The aim is to find the strain along [001] under uniaxial stress that brings the band gap of B4AsP3 (I-42m) to 0.837 eV, within 0.030 eV. Each run is an EV93 calculation in VASP. Before these calculations, all structures were relaxed with PBEsol. For reference, the available settings are -3, -2, -1 and 0 %, and no others.

The search starts at 0 %, with a result of 1.355 eV.

A value above the target at the outermost setting leaves settings on one side only. The next, -1 %, yields 1.199 eV.

A straight line through the last two runs reaches the target at about -3.3 %. The nearest available setting is -3 %, which gives 0.826 eV.

The value is now close enough to 0.837 eV, and the search ends after three runs.